**Searching crystals of three elements for a target Debye temperature**

The question here is which of 17 crystals of three elements has a Debye temperature of 377.7 K, within 20.0 K. The Debye temperature is calculated with PBEsol in Quantum ESPRESSO 7.5, one candidate at a time. The mean nearest-neighbour distance of each candidate is known from earlier calculations and is listed below.

| candidate | structure | mean nearest-neighbour distance (Å) |
|---|---|---|
| Ba4Se3S | Pm-3m | 3.254 |
| CaZrO3 | cubic perovskite | 2.217 |
| VW3N4 | P-6m2 | 2.136 |
| TaW2Mo | P4/mmm | 2.748 |
| Al3AsP2 | Imm2 | 2.380 |
| YInS2 | R3m | 2.810 |
| SnSb2O6 | P-31m | 2.069 |
| AlPO4 | I-4 | 1.571 |
| GaBP2 | P-4m2 | 2.102 |
| BeCd3Te4 | P-43m | 2.598 |
| BaCd2As2 | P-3m1 | 2.840 |
| Ti4C3N | Pm-3m | 2.134 |
| In3BAs4 | P-43m | 2.330 |
| ZrCoAs | half-Heusler | 2.498 |
| SrCa2As2 | P-3m1 | 2.967 |
| TiAlNi2 | Heusler | 2.523 |
| Mg3ZnO4 | P4/mmm | 2.103 |

We rely on a trend seen in earlier results for crystals of three elements. Those with a larger mean nearest-neighbour distance mostly have a lower Debye temperature.

We start with Al3AsP2. Its Debye temperature is 470.1 K. The value is too high, which points to a larger mean nearest-neighbour distance. The next choice, TiAlNi2 at 2.523 Å, yields 479.3 K. The rule of thumb fails for TiAlNi2, whose result lies further from the target. So the mean nearest-neighbour distance is not the only thing that counts. We continue the search. Since the result exceeds the target, the next choice is TaW2Mo, whose mean nearest-neighbour distance of 2.748 Å is larger. It yields 365.5 K. The search therefore ends with this crystal.